The task is to find, among 9 crystals that contain sulfur, one with a density within 0.200 g/cm³ of 5.634 g/cm³. Each candidate requires a separate PBEsol calculation in Quantum ESPRESSO.

The mean atomic mass of each candidate, known beforehand, is given in the table.

| candidate | structure | mean atomic mass (u) |
|---|---|---|
| Zn2CdHgS4 | R3m | 72 |
| Mg2SeS | R-3m | 40 |
| YInS2 | R3m | 67 |
| Pb7Se3S4 | R3m | 130 |
| PdPtS2 | I4_122 | 91 |
| PtSnS4 | Imma | 74 |
| K2BiSbS4 | C2/m | 67 |
| ZnCu2GeS4 | I-42m | 49 |
| MnHgS2 | P3m1 | 80 |

For crystals that contain sulfur, earlier results indicate that the density is mostly higher where the mean atomic mass is higher. The search uses this as a guide.

Calculation begins with YInS2, which gives 4.520 g/cm³.

The result falls short of the target. The next candidate has a higher mean atomic mass: MnHgS2 (80 u), giving 5.738 g/cm³.

This is the crystal sought. The search is complete after two runs.